ZnSiN2 (R3m): the pressure required for a prescribed lattice parameter a

Calculations at the PBEsol level in the unnamed code were used to locate the pressure at which ZnSiN2 (R3m) attains a lattice parameter a of 2.991 Å, to within 0.004 Å. Runs can be carried out only at 0, 5, 10 and 15 GPa, with no intermediate settings.

At 5 GPa, the initial run returns 3.029 Å. With the current value too high, the choice of the next setting follows from the fact that pressure usually shortens the lattice parameters. Accordingly, 10 GPa is calculated next and yields 3.005 Å. According to a linear estimate from the last two runs, the target is reached at about 12.9 GPa. At 15 GPa, the closest available setting, we find 2.983 Å. Although the target of 2.991 Å falls between the results for 10 GPa and 15 GPa, which are neighbours among the available settings, neither lies within the tolerance. We therefore report 15 GPa as the closest setting, with 2.983 Å. A straight line through the two results crosses the target at about 13.2 GPa.